Search for a target density among crystals that contain arsenic

The question is which of 13 crystals that contain arsenic has a density of 3.37 g/cm³, within 0.10 g/cm³. The density is calculated for one candidate at a time with rev-vdW-DF2 in VASP 6.6.1.

For all candidates, the mean atomic mass is available beforehand, as listed below.

```
candidate   structure  mean atomic mass (u)
Al2B4As3N3       Amm2                    30
Ge2SbAsS5        P3m1                    56
AsI3             P6_3                   114
B3AsN2           C2/m                    23
AsSI             Pnma                    78
WSiAs2O8           Pm                    41
SiPbAs2           R3m                    96
SrPbAsI           R3m                   124
Pb2AsF           Pmmn                   127
GePbAs2           R3m                   107
As2PH5O10         P-1                    19
GeAs2Se5C        P3m1                    70
Fe2AsCl          P4mm                    56
```

For crystals that contain arsenic, the density is mostly higher where the mean atomic mass is higher, according to earlier results. This relation informs the selection.

1. Beginning with AsSI, the calculation yields a density of 4.78 g/cm³.
2. Because the result lies above the target, the choice falls on a crystal with a lower mean atomic mass, namely WSiAs2O8 (41 u). The calculated value is 4.59 g/cm³.
3. To bring the result down, a candidate with a lower mean atomic mass is needed. The next calculation is for As2PH5O10, with a mean atomic mass of 19 u, and gives 3.27 g/cm³.

This crystal is therefore the one sought, and the search ends here.